Among 8 films that contain tungsten, we want one whose surface energy comes to 0.72 J/m², within 0.10 J/m². The calculations use PBE in VASP 6.6.1, one candidate at a time.

Here is the mean nearest-neighbour distance for each candidate, as found in earlier calculations:

\begin{tabular}{lrrr}
\hline
candidate & crystal structure & film & mean nearest-neighbour distance (Å) \\
\hline
VWN2(100) & Imm2 & 5.7 Å & 2.0278 \\
Hf3WO8(100) & Cmmm & 6.8 Å & 1.9674 \\
TaW(100) & Cmmm & 4.9 Å & 2.6640 \\
TiWO4(100) & Imm2 & 8.0 Å & 1.8703 \\
NbW2Mo3(010) & Cmm2 & 9.0 Å & 2.6969 \\
AlW2Si3(110) & P4mm & 4.6 Å & 2.5613 \\
TaWMo(100) & Fmm2 & 8.0 Å & 2.6287 \\
NbWO4(010) & Cmmm & 10.7 Å & 1.9756 \\
\hline
\end{tabular}

We can use a trend seen in earlier results for films that contain tungsten. Those with a larger mean nearest-neighbour distance mostly have a higher surface energy, which tells us where to look.

We begin with AlW2Si3(110), and the result is 2.07 J/m². To bring the value down, we go to a crystal with a smaller mean nearest-neighbour distance: VWN2(100), at 2.0278 Å. This gives 2.57 J/m². This time the rule of thumb did not work: the result for VWN2(100) moved away from the target. Other things besides the mean nearest-neighbour distance matter, and the search goes on. We are above the target, which points to a smaller mean nearest-neighbour distance. The next candidate is TiWO4(100), with a mean nearest-neighbour distance of 1.8703 Å, and it gives 0.60 J/m². A linear estimate based on the last two results points to a mean nearest-neighbour distance of about 1.8799 Å. We pick Hf3WO8(100), whose mean nearest-neighbour distance of 1.9674 Å is nearest among the remaining crystals, and get 0.75 J/m². This is close enough to 0.72 J/m²: Hf3WO8(100) gives 0.75 J/m². In total, we made four runs.